### Selecting among films with (10-10) faces by ionisation energy

Among 12 films with (10-10) faces, one is to be found whose ionisation energy equals 7.1 eV within a tolerance of 0.1 eV. The candidates are calculated one after another, with HSE06@PBE in GPAW. Before the values were computed, the structures were relaxed with r2SCAN. The band gap of each candidate is known from earlier calculations and is listed in the table below.

\begin{tabular}{lrrr}
\hline
candidate & crystal structure & film & band gap (eV) \\
\hline
CdSe(10-10) & wurtzite & 3.7 Å & 2.525 \\
GaAs(10-10) & wurtzite & 6.9 Å & 1.767 \\
Cd3TeSe2(10-10) & P6\_3mc & 7.6 Å & 1.758 \\
LaYO3(10-10) & R32 & 5.2 Å & 3.697 \\
AlGaInAs3(10-10) & P6\_3mc & 10.6 Å & 1.465 \\
MgS(10-10) & wurtzite & 13.9 Å & 4.292 \\
ZnO(10-10) & wurtzite & 5.6 Å & 2.983 \\
AlAs(10-10) & wurtzite & 7.0 Å & 2.360 \\
Cs3BrCl2(10-10) & P-3m1 & 8.6 Å & 4.606 \\
NaLaTe2(10-10) & R-3m & 5.3 Å & 1.695 \\
GaP(10-10) & wurtzite & 13.3 Å & 2.020 \\
BP(10-10) & wurtzite & 8.3 Å & 1.502 \\
\hline
\end{tabular}

Among films with (10-10) faces, a larger band gap has mostly been found to go with a higher ionisation energy. The choice of candidates is guided accordingly. Cd3TeSe2(10-10) is calculated first. The result is 5.8 eV. Since the result falls short of the target, the next candidate should have a larger band gap. MgS(10-10) is chosen (4.292 eV), and 7.1 eV is obtained. The crystal sought has thus been found, after two runs.